The aim here is to find the share of Sn replaced by Ti that gives SnO2 (rutile) a lattice parameter c of 2.9445 Å, within 0.0100 Å. All runs use r2SCAN+D3(BJ), in the unnamed plane-wave code. Runs are available only at 0, 25, 50, 75 and 100 %.

The first setting is 75 %. It gives 3.0112 Å. This lies above the target. To find the direction, a second run is made at 50 %. The result is 3.0838 Å. A straight line through the last two runs reaches the target at about 98 %. The nearest setting available is 100 %. It gives 2.9491 Å. This meets the target of 2.9445 Å within the tolerance. The search is complete.